**Selecting one of the single layers by ionisation energy**

Which of 11 single layers has an ionisation energy of 6.354 eV, within 0.050 eV? To answer this, candidates are calculated one after another using HSE06 in VASP 6.6.1. Structural relaxation was carried out separately, with PBE, before the present calculations were run.

Earlier calculations give the following values of band gap for the candidates.

<table>
<tr><th>candidate</th><th>band gap (eV)</th></tr>
<tr><td>Zr2TiSe2S4</td><td>1.184</td></tr>
<tr><td>Hf3TeSe5</td><td>0.847</td></tr>
<tr><td>YI3</td><td>4.166</td></tr>
<tr><td>ZnCdF4</td><td>6.192</td></tr>
<tr><td>HfSn3Se2S6</td><td>1.400</td></tr>
<tr><td>TiSe2</td><td>1.478</td></tr>
<tr><td>BN</td><td>5.633</td></tr>
<tr><td>HfSe2</td><td>1.333</td></tr>
<tr><td>MgSnI4Br2</td><td>2.092</td></tr>
<tr><td>ZrSe2</td><td>1.196</td></tr>
<tr><td>NbCoS4</td><td>1.198</td></tr>
</table>

Earlier results for single layers show that those with a larger band gap mostly have a higher ionisation energy, and this guides the choice of candidates.

The search starts with YI3, which gives 7.312 eV. With the value above the target, a candidate with a smaller band gap is needed, and MgSnI4Br2 (2.092 eV) gives 7.315 eV. With MgSnI4Br2 the value drifted away from the target instead of approaching it. This indicates that the band gap is not the whole story, and the search continues. With the value above the target, a candidate with a smaller band gap is needed, and Hf3TeSe5 (0.847 eV) gives 5.580 eV. Linear estimate from the last two results: band gap about 1.402 eV. Closest remaining candidate: HfSn3Se2S6, at 1.400 eV. Result: 7.118 eV. Drawing a straight line through the two latest results gives a band gap of about 1.125 eV. Zr2TiSe2S4, with 1.184 eV, is the nearest of those remaining and gives 6.328 eV. This crystal is therefore the one being looked for.